Target: a density of 11.241 g/cm³ for AuSn (NiAs type), within 0.004 g/cm³. Variable: strain along [1-100] under uniaxial stress. Method: PBEsol in CP2K 2026.2. The set of possible settings is fixed. It consists of -2, -1, 0, +1 and +2 %.

The first run is at 0 %. It gives 11.262 g/cm³. Because stretching a crystal usually lowers its density and the current value is too high, the next setting to try is +1 %. This yields 11.243 g/cm³. The target was 11.241 g/cm³. This result is within the tolerance, so the search ends.